Using PBEsol in VASP, we looked for the biaxial strain in the (100) plane at which the band gap of Ba2HfTiO6 (Amm2) comes to 2.583 eV, allowing a deviation of 0.030 eV. The available runs are restricted to -2.4, -1.2, 0, +1.2 and +2.4 %, and intermediate settings were not computed.

At 0 %, the starting point, the result is 2.725 eV. Since the value is too high and one run cannot tell which way to go, we checked +2.4 % as well and found 2.943 eV. The last two runs, joined by a straight line, suggest roughly −1.6 %, and the nearest setting we could use, −1.2 %, yields 2.583 eV. This lies within the tolerance around the target of 2.583 eV, so the search ends after three runs.

Taken together, the runs described above are shown in the table below in the sequence in which they were done.

| strain (%) | band gap (eV) |
|---|---|
| 0 | 2.725 |
| 2.4 | 2.943 |
| −1.2 | 2.583 |